Selecting from crystals that contain sulfur by volume per atom

The question is which of 11 crystals that contain sulfur comes within 0.60 Å³ of a volume per atom of 32.81 Å³. Calculations with PBE in the unnamed code check one candidate at a time. The mean atomic mass of every candidate is already known:

```
candidate	mean atomic mass (u)
Ti2TeS (P6_3/mmc)	64
Mg2BeS3 (P6/mmm)	26
ZnS (P6/mmm)	49
Be6S (P-31m)	12
BiSbS4 (P-3m1)	76
TiS (CsCl type)	40
ScBiTe3S (P4/mmm)	111
GeSBr (P4/nmm)	62
ZnCd5S6 (P-4m2)	68
Li3S2 (P-3m1)	17
Mg2ZnS3 (P4/mmm)	35
```

For crystals that contain sulfur, earlier results link a higher mean atomic mass to a larger volume per atom in most cases. The search uses this to pick candidates.

We start with GeSBr. Its volume per atom comes out as 24.37 Å³. The result falls short of the target. We move to a higher mean atomic mass and pick ScBiTe3S (111 u), which gives 32.77 Å³. This crystal is the one the search looks for, and the search ends after two runs.